### The minimum optical phonon frequency of SiO2 (P3_221) as a function of the pressure

The task is to find the pressure that brings the minimum optical phonon frequency of SiO2 (P3_221) to 140 cm⁻¹, within 1 cm⁻¹. Each run is a calculation with PBE in the unnamed code. The choice of setting is limited. A run can be made at 0, 1.5, 3 and 6 GPa only.

At 1.5 GPa, the starting point, the value is 123 cm⁻¹.

The result lies too low. A single run cannot tell us the direction. A second run at 6 GPa gives 140 cm⁻¹.

This is within the tolerance. No further run is needed.